The question here is which strain along [1-100] under uniaxial stress sets the density of PrCuO2 (R-3m) to 5.609 g/cm³, within 0.004 g/cm³, and we answer it with PBE calculations in VASP. Calculations are possible at -2, -1, 0 and +2 % and at no intermediate or further settings.

A first calculation at 0 % gives 5.657 g/cm³.

The current result is too high. It is known that stretching a crystal usually lowers its density. The search accordingly steps to +2 %, where the value becomes 5.610 g/cm³. With this value inside the tolerance, no further run is needed.